We searched for the strain along [0001] under uniaxial stress that brings the density of MgZnO2 (P3m1) to 4.235 g/cm³ within 0.005 g/cm³, using PBEsol in VASP. We can run at -3, -1.5, 0, +1.5 and +3 % and at no other setting.

At 0 %, the starting value is 4.261 g/cm³. Because stretching a crystal usually lowers its density, a result that is too high points to +1.5 %. That run gives 4.237 g/cm³. The result is within tolerance, which ends the search after two runs.